The Young's modulus of crystals that contain lithium: a targeted screening

Which of 10 crystals that contain lithium has a Young's modulus of 54.34 GPa, within 1.00 GPa? We calculate the Young's modulus one candidate at a time with PET-OMAD-S in UPET.

The table below gives the volume per atom of each candidate, taken from earlier calculations.

| candidate | structure | volume per atom (Å³) |
|---|---|---|
| Li3Bi | P6_3/mmc | 20.59 |
| Li2GaAu | F-43m | 14.44 |
| CsLi3F4 | Pm-3m | 16.32 |
| Li2AlAg | F-43m | 15.13 |
| Li2InCd | F-43m | 18.40 |
| LiSc2Rh | Heusler | 16.94 |
| Li2NbF6 | P-31m | 10.77 |
| NaLi5Sb2 | P3m1 | 20.83 |
| LiVCu2S4 | P-42m | 20.74 |
| LiAlO2 | R-3m | 8.04 |

The choice of candidates was guided by earlier results for crystals that contain lithium, in which a larger volume per atom mostly came with a lower Young's modulus. The first calculation, for Li2GaAu, yields 75.84 GPa. With the result too high, the search moves to LiSc2Rh, whose volume per atom of 16.94 Å³ is larger, and obtains 73.63 GPa. To bring the result down, we choose a crystal with a larger volume per atom, Li2InCd at 18.40 Å³, which gives 53.86 GPa. Its value matches the target of 54.34 GPa within the tolerance, so this crystal is the one the search was looking for.